## Finding the biaxial strain in the (010) plane that gives FeNiP (Pm) a target in-plane stress

We determine the biaxial strain in the (010) plane at which the in-plane stress of FeNiP (Pm) reaches -7.12 GPa within 0.60 GPa, using PET-OMat-S calculations in UPET 0.3.1. The accessible settings are limited to -2, -1, +1 and +2 %.

At +2 %, the initial calculation yields 5.29 GPa. The value so far is too high. Since more stretching needs more tensile stress, the next run uses -1 % and gives -2.89 GPa. The linear estimate from the last two runs is about -2.6 %. At -2 %, nearest to it, the result is -6.92 GPa. This value is within the tolerance, and the search stops here after three runs.